Candidates: 12 crystals of three elements. Wanted: a bulk modulus of 47.6 GPa, tolerance 8.0 GPa. The bulk modulus is computed candidate by candidate with PBEsol in the unnamed plane-wave code. Known volumes per atom from earlier calculations, listed by candidate:

<table>
<tr><th>candidate</th><th>volume per atom (Å³)</th></tr>
<tr><td>ScTiSi (P4/nmm)</td><td>17.601</td></tr>
<tr><td>Al2CoW (P4/mmm)</td><td>13.162</td></tr>
<tr><td>PdSnS (Pca2_1)</td><td>19.011</td></tr>
<tr><td>Ti7VC4 (R3m)</td><td>12.720</td></tr>
<tr><td>Ti4Al5Ag (P4/mmm)</td><td>15.812</td></tr>
<tr><td>Ga3In2As5 (C2)</td><td>24.709</td></tr>
<tr><td>Mn4Co3Pt (P4/mmm)</td><td>11.963</td></tr>
<tr><td>GaIrO4 (I4_1md)</td><td>10.270</td></tr>
<tr><td>CaMg2As2 (P-3m1)</td><td>22.888</td></tr>
<tr><td>TiAl2Rh (P-6m2)</td><td>15.053</td></tr>
<tr><td>AlWMo2 (P4_2/mmc)</td><td>14.989</td></tr>
<tr><td>TaVIr (Pnma)</td><td>15.366</td></tr>
</table>

For crystals of three elements, earlier results link volume per atom and bulk modulus. A larger volume per atom mostly means a lower bulk modulus. The next candidate is chosen on that basis. Candidate 1 is Mn4Co3Pt. The calculated bulk modulus is 211.4 GPa. That is too high. Next comes a crystal with a larger volume per atom: CaMg2As2, at 22.888 Å³. It gives 53.1 GPa. This is the crystal the search was for. The search ends.